We want to find the strain along [0001] under uniaxial stress at which the uniaxial stress of In7As2P5 (R3m) reaches 1.11 GPa, within 0.20 GPa. We answer this with calculations using PBEsol in VASP 6.6.1. Only the following settings are possible for the runs: -2.4, -1.2, +1.2 and +2.4 %.

At −1.2 %, the first run gives −1.22 GPa.

The result was too low, so the setting had to change. From physics, more stretching needs more tensile stress. This points to +1.2 %, which gave 1.20 GPa.

This is within the tolerance of the target, so the search ends.